Using VASP 6.6.1 with r2SCAN, we search for the pressure that gives Al6CuPt (P4/mmm) a lattice parameter a of 3.9198 Å, accepting any result within 0.0050 Å of this value. The setup permits computations at 0, 3, 6 and 12 GPa, and no further settings are included in the series.

We begin at 0 GPa, where the calculation yields 3.9510 Å. As the current result is too high and pressure usually shortens the lattice parameters, the search continues on the side this indicates, with 3 GPa. That run gives 3.9203 Å. With this value inside the tolerance, the search is complete after two runs.